We search 8 films that contain lanthanum for an ionisation energy of 5.06 eV, within 0.05 eV. Each candidate needs its own calculation. These use PBEsol in the unnamed plane-wave code.

For each candidate, the mean nearest-neighbour distance is already known from previous calculations. The table collects them.

| candidate | crystal structure | film | mean nearest-neighbour distance (Å) |
|---|---|---|---|
| La2SeNF(110) | C2/m | 11.4 Å | 2.4447 |
| La2ScInO6(010) | P2_1/c | 11.7 Å | 2.1323 |
| Ba2LaTaO6(010) | C2/m | 9.1 Å | 2.1400 |
| KLaTi2O6(100) | I-42m | 5.5 Å | 1.9670 |
| LaBiO4(001) | C2/c | 6.2 Å | 2.1385 |
| Li7La3Ag2Bi6(10-10) | – | 12 Å, Ag at the surface | 2.8460 |
| KLaHf2O6(100) | I-42m | 5.7 Å | 2.0923 |
| La2MgHfO6(11-20) | R-3 | 11.4 Å | 2.0878 |

For films that contain lanthanum, earlier results link two properties. A larger mean nearest-neighbour distance mostly comes with a lower ionisation energy. We pick candidates with this in mind.

We start with La2MgHfO6(11-20). The result is 5.87 eV. This is too high. So we pick a crystal with a larger mean nearest-neighbour distance: La2SeNF(110), with 2.4447 Å. It gives 4.52 eV. The last result is too low. We therefore try Ba2LaTaO6(010), whose mean nearest-neighbour distance of 2.1400 Å is smaller. This gives 5.09 eV. The search ends with Ba2LaTaO6(010). Its value of 5.09 eV meets the target of 5.06 eV. It took three runs.